We calculate the formation energy of 12 crystals of space group R3m one by one with PBE+D3 in VASP until one reaches -0.56 eV/atom within 0.03 eV/atom.

For each candidate, the volume per atom is already known from earlier calculations:

```
candidate   volume per atom (Å³)
In2SeS                    28.265
BiSbTe3                   33.447
Be3CdSeS3                 17.266
Ga2AsP                    21.800
AgInTe2                   33.731
Zn2SeS                    21.083
Al2GaInSb4                31.022
Al2AsP                    21.790
Al2SeS                    23.501
SiGe9                     23.448
ZnBe3SeS3                 16.222
Ga2SeS                    23.392
```

Among crystals of space group R3m, a larger volume per atom mostly goes with a higher formation energy, according to earlier results. The search uses this to pick candidates. Our first calculation, for ZnBe3SeS3, yields a formation energy of -0.92 eV/atom. To bring the value up, we take SiGe9, a crystal with a larger volume per atom of 23.448 Å³. The result is 0.01 eV/atom. A linear estimate from the last two results suggests a volume per atom of roughly 19.019 Å³. The closest remaining candidate is Be3CdSeS3, with 17.266 Å³, whose calculation yielded -0.81 eV/atom. By linear estimate from the last two results, the target lies near a volume per atom of 19.151 Å³. The closest remaining candidate, Zn2SeS at 21.083 Å³, gives -0.78 eV/atom. The last value lies below the target, so the next candidate needs a larger volume per atom. We choose Ga2AsP (21.800 Å³), which gives -0.39 eV/atom. The result is too high, so we move to a crystal with a smaller volume per atom: Al2AsP, with 21.790 Å³. It gives -0.55 eV/atom. The result identifies this crystal as the one sought, which completes the search.